The target here is a band gap of 0.339 eV for InP (zinc blende), accepted within 0.020 eV. Runs at different values of the biaxial strain in the (110) plane are calculated with vdW-DF-cx in SIESTA 5.4.2 until one meets it. Only the settings -1.2, 0, +1.2 and +2.4 % can be computed.

A first run is made at +2.4 %. It gives 0.169 eV. The first run used the setting at one end of the available range, and its result was too low. Only settings on one side of it remain, so the next run uses 0 %, which gives 0.531 eV. The last two results define a straight line that reaches the target at about +1.3 %. Since the closest setting available is +1.2 %, the next run uses it and gives 0.352 eV. This meets the target: at +1.2 %, the result is 0.352 eV. In total, three runs were needed.